# A target volume per atom among crystals that contain arsenic

The task is to find, among 12 crystals that contain arsenic, a crystal whose volume per atom is 26.785 Å³ to within 0.600 Å³. I run LDA calculations in CP2K 2026.2 for one candidate after another. The following list shows the mean atomic mass of all candidates, which is available before the search begins.

```
candidate,structure,mean atomic mass (u)
Al4Sb3As,P3m1,68.52
AlGa3As2P2,Pm,55.99
InBAs2,P-4m2,68.87
AlGaIn2Sb3As,Amm2,95.82
AlGaIn2AsP3,Cm,61.77
AlSbAs2,P-4m2,74.65
Al3B3AsN5,Cm,21.53
PbAs2O6,P-31m,50.34
Al3AsP2,I-4m2,36.30
Ga3SbAsP,P3m1,72.80
Ga4As3P,Pc,66.83
AlIn2AsP2,P3m1,65.58
```

Among crystals that contain arsenic, a higher mean atomic mass mostly goes with a larger volume per atom, as earlier results show. This tells me which candidate to try.

I start with AlGa3As2P2, whose volume per atom comes out as 20.959 Å³. Too low, so the next candidate should have a higher mean atomic mass. I pick AlSbAs2, with 74.65 u, which gives 26.787 Å³. So this is the crystal the search was after, and I stop here.